Tuning the in-plane stress of Al3GaAs3P (R3m) by biaxial strain in the (0001) plane

The in-plane stress of Al3GaAs3P (R3m) is to reach 2.92 GPa, within 0.30 GPa, by choice of the biaxial strain in the (0001) plane. Runs use PBE in VASP. No settings other than -2, -1, +1 and +2 % are available for runs.

The search starts at −1 %, with a result of −1.65 GPa. So far the result is too low, and because more stretching needs more tensile stress, the search moves to +1 %: 1.54 GPa. By a straight line through the last two runs, the target lies near +1.9 %. At +2 %, the nearest available setting, the result is 2.96 GPa. This meets the target within the tolerance. The search ends after three runs.